The task is to find which of 11 crystals that contain carbon has a density of 7.0 g/cm³, within 0.4 g/cm³. The density is calculated for one candidate at a time, with PBEsol in the unnamed plane-wave code.

The mean atomic mass needs no calculation here. The known values are listed below.

```
candidate          mean atomic mass (u)
Ta2V3CN4 (I4/mmm)                  58.3
TaW2Mo2C5 (P-6m2)                  80.1
Hf6Ta2Si2GeC (C2)                 131.1
Zr3C2N (P-31m)                     52.0
Rb2VCS (P-6m2)                     53.2
Hf2TiC2N (P-3m1)                   73.8
Ti3VCN3 (P4mm)                     31.1
NbMoSiC (P-6m2)                    57.2
GaInC3N6 (R3c)                     27.7
LuRh3C (Pm-3m)                     99.1
HfTaMoC3 (Imm2)                    81.9
```

Earlier results for crystals that contain carbon show a trend. Those with a higher mean atomic mass mostly have a higher density. This guides the choice. The rule applies only to crystals that contain carbon.

GaInC3N6 is calculated first. Its density is 3.6 g/cm³. This lies below the target. The search moves to a higher mean atomic mass. The candidate is NbMoSiC (57.2 u), and it gives 7.3 g/cm³. It matches the target of 7.0 g/cm³. The search stops after two runs.